There are 12 crystals of three elements to choose from. We want one with a Debye temperature of 522.4 K, give or take 20.0 K. Each candidate is calculated in turn with MACE-MPA-0 in MACE 0.3.16.

The mean nearest-neighbour distance of every candidate is already known from earlier calculations. Here they are.

```
candidate          mean nearest-neighbour distance (Å)
NbSi6C7 (R3m)                                   1.9158
MgGa2O4 (Imma)                                  1.9322
TiNbRu2 (Heusler)                               2.7073
Ta8B3C (P422)                                   2.4520
NbWGe4 (C2/m)                                   2.7484
GdZnTl (P6_3/mmc)                               2.9311
NbPt2Mo (Pmm2)                                  2.7496
Mg3SnSe4 (Pm-3m)                                2.8416
InAlSb2 (R3m)                                   2.7246
MnCoSn2 (P2/m)                                  2.6338
FeCo7Ni8 (Fmmm)                                 2.4704
Cs2HfCl6 (Fm-3m)                                2.7640
```

Earlier results for crystals of three elements show a pattern. Those with a larger mean nearest-neighbour distance mostly have a lower Debye temperature. This guides the choice of the next candidate.

The search begins with Mg3SnSe4. The calculation gives 288.8 K.

That is too low. So the next crystal should have a smaller mean nearest-neighbour distance. We pick FeCo7Ni8, with 2.4704 Å. It gives 530.7 K.

That matches the target of 522.4 K. The search ends here, after two runs.